## Finding the share of P replaced by As that gives InP (zinc blende) a chosen maximum zone-centre vibration frequency

At which share of P replaced by As does the maximum zone-centre vibration frequency of InP (zinc blende) reach 319.6 cm⁻¹, within 3.0 cm⁻¹? Calculations with GFN1-xTB in tblite 0.8.0 answer this. Runs are possible only at 0, 25, 50, 75 and 100 %.

A first calculation at 0 % yields 330.4 cm⁻¹.

At the extreme setting of the first run, the value is too high. This leaves settings on one side only. The search moves to 25 %. It gives 329.7 cm⁻¹.

The last step went the right way, but not far enough. The next run goes further, to 75 %. It gives 319.6 cm⁻¹.

The result is close enough to the target. No further runs are needed.